## Selecting among crystals of three elements by maximum zone-centre phonon frequency without LO shift

Calculations with the unnamed code at the rVV10 level are applied to 14 crystals of three elements, one at a time, to find a crystal whose maximum zone-centre phonon frequency without LO shift is 3064 cm⁻¹ within 100 cm⁻¹.

The table below gives the mean atomic mass of each candidate, which is known beforehand.

```
candidate	mean atomic mass (u)
GeSb2Se4 (R3m)	90.3
Ga2TeSe2 (R3m)	85.0
H16Se2C11 (P-1)	10.6
Ge7SnS8 (Cm)	55.2
HfPtSe4 (P2/m)	114.9
H3CF (P2_1/c)	6.8
CdNiCl4 (C2/m)	52.2
In2GeTe4 (R3m)	116.1
Sc2Ge2Se5 (P-3m1)	70.0
ReSeS (P-6m2)	99.1
ZnMoO4 (C2/c)	37.6
MoSnTe4 (P-6m2)	120.8
SnPb2I6 (P-3m1)	143.8
ScSiTe3 (P-31m)	91.2
```

The choice of candidates was guided by earlier results for crystals of three elements, in which a higher mean atomic mass is mostly accompanied by a lower maximum zone-centre phonon frequency without LO shift. ReSeS is taken as the first candidate and yields 335 cm⁻¹. Since the target is undershot, the next candidate is H3CF, whose mean atomic mass is lower at 6.8 u, and it returns 3090 cm⁻¹. This crystal is therefore the one that was sought, and the search ended there.